Which of 8 point defects in crystals that contain calcium has a substitution energy of 6.570 eV within 0.300 eV? To answer this, the substitution energy was calculated candidate by candidate using HSE06 in the unnamed plane-wave code. The table below lists the change in volume per atom of each candidate as known from earlier calculations.

```
candidate,crystal structure,defect,change in volume (%)
Ca2PtO4,Pbam,"F-doped, cell of 28 atoms",1.671
CaAu2Ge2,I4/mmm,"Al-doped, cell of 25 atoms",-0.099
CaNbPd6,P4/mmm,"Mg-doped, cell of 32 atoms",-1.407
CaC2,C2/m,"Ge-doped, cell of 72 atoms",1.364
Ca2SnO4,Pbam,"Cd-doped, cell of 28 atoms",1.149
SrCa4O5,C2/m,"P-doped, cell of 30 atoms",5.289
Sr2Ca2BiSbO,I4mm,"P-doped, cell of 35 atoms",-1.961
CaMoO4,I4_1/a,"P-doped, cell of 24 atoms",7.949
```

Among point defects in crystals that contain calcium, a larger change in volume per atom has mostly gone with a higher substitution energy in earlier results, and the selection was made accordingly. For F-doped Ca2PtO4, the first candidate, the calculated substitution energy is −0.736 eV. This is below the target, so a crystal with a larger change in volume per atom was chosen next: P-doped CaMoO4, whose change in volume per atom is 7.949 %. It gives 6.396 eV. This crystal is the one sought, and the search ends after two runs.